Among 11 crystals that contain germanium, we look for one whose minimum direct gap comes to 2.471 eV, allowing 0.100 eV either way. We calculate the minimum direct gap with r2SCAN in VASP 6.6.1, one crystal at a time. The crystal structures used here were relaxed beforehand with a different method, PBEsol.

Before we start, it helps to look at the known mean atomic mass of each candidate, listed below.

```
candidate    structure  mean atomic mass (u)
Cs2Ge2BrCl5       Cmmm                  66.8
Cs2GeSnI6         P4/m                 121.9
Mg4GeBr4         P-43m                  54.4
GeSiC2             R3m                  31.2
HfGeO4         P-42_1m                  52.5
WGe2O5            C2/m                  51.1
BaSrGe2O6       P4/mmm                  46.6
Si3Ge3SnC         Pmm2                  54.1
Ge2SnTe2Se          Cm                  99.7
GeSn3O8           P2/m                  46.4
MgGa2GeN4          I-4                  36.6
```

When we choose among the candidates, a pattern from earlier results helps. In crystals that contain germanium, those with a higher mean atomic mass mostly have a smaller minimum direct gap. First we take Mg4GeBr4, for which the minimum direct gap is 1.137 eV. Since the value is too low, a crystal with a lower mean atomic mass is chosen next. This is GeSiC2, with 31.2 u, and it gives 3.090 eV. A linear estimate from the last two results suggests a mean atomic mass of about 38.6 u. Among the crystals still left, MgGa2GeN4 is nearest, at 36.6 u. Its result is 2.462 eV. This lies close enough to 2.471 eV, so the search ends with this crystal after three runs.